The aim of this search is to find the strain along the line at right angles to a shortest lattice vector under uniaxial stress at which the mean nearest-neighbour distance of VReSe2S2 (single layer) reaches 2.4013 Å, within 0.0006 Å. Each setting is checked by a calculation with PBE in VASP. Runs are possible only at the following settings: -1, -0.5, 0, +0.5 and +1 %.

A first calculation at 0 % yields 2.3982 Å.

The value obtained so far is too low. Because stretching a crystal usually moves its atoms apart, the search moves to +0.5 %, which gives 2.4010 Å.

Since the result falls inside the tolerance, the search is complete after two runs.